For 12 crystals that contain gallium, the effective hole mass is calculated successively with r2SCAN in VASP until one is found with a value of 0.23 mₑ, within 0.02 mₑ.

For each candidate the minimum direct gap is known from prior calculations, as set out below.

\begin{tabular}{lrr}
\hline
candidate & structure & minimum direct gap (eV) \\
\hline
YGa2BN4 & P3m1 & 2.091 \\
Al3Ga2Sb5 & Imm2 & 1.225 \\
Al4GaB3As8 & Cm & 0.778 \\
GaInB2N4 & Pm & 1.047 \\
AlGa3P4 & P3m1 & 1.893 \\
Sc3Ga2InN6 & C2 & 2.172 \\
GaCuSeS & P-4 & 0.924 \\
Ga4InP5 & I-4m2 & 1.739 \\
GaInBN3 & Imm2 & 1.406 \\
Ga3As2P & Cc & 1.393 \\
Ga3SbAsP & Cm & 0.762 \\
Y2ScGaN4 & R-3m & 1.819 \\
\hline
\end{tabular}

In crystals that contain gallium, a larger minimum direct gap has usually been associated with a larger effective hole mass. This observation, limited to crystals that contain gallium, guides the order in which candidates are examined.

The first candidate is GaInBN3, and its effective hole mass comes out at 0.39 mₑ.

The value lies above the target. The next candidate is therefore GaInB2N4, with a smaller minimum direct gap of 1.047 eV, and its calculation yields 0.54 mₑ.

For GaInB2N4, the result moved away from the target in spite of the rule of thumb. Evidently the minimum direct gap is not all that matters, and further candidates are considered. As the result is too high, Ga3SbAsP is chosen next, its minimum direct gap of 0.762 eV being smaller. It produces 0.12 mₑ.

A straight line through the last two results places the target at a minimum direct gap of about 0.837 eV. Among the remaining candidates, Al4GaB3As8 comes nearest, with 0.778 eV, and gives 0.22 mₑ.

With this value the search is complete, as this crystal meets the requirement.